Using PET-OMat-S as run in UPET, calculations are performed for Ge2Pb3Te5 (R-3m) at several values of the biaxial strain in the (10-10) plane until its density lies within 0.01 g/cm³ of 7.23 g/cm³. It should be kept in mind that the runs are restricted to the settings -2, -1, 0, +1 and +2 %.

The search begins at 0 %, where the result is 7.31 g/cm³.
So far the value is too high. Since stretching a crystal usually lowers its density, the next setting should lie on the side that corrects this, and +1 % was chosen. It gave 7.23 g/cm³.
This result lies close enough to the target, so no further runs are needed.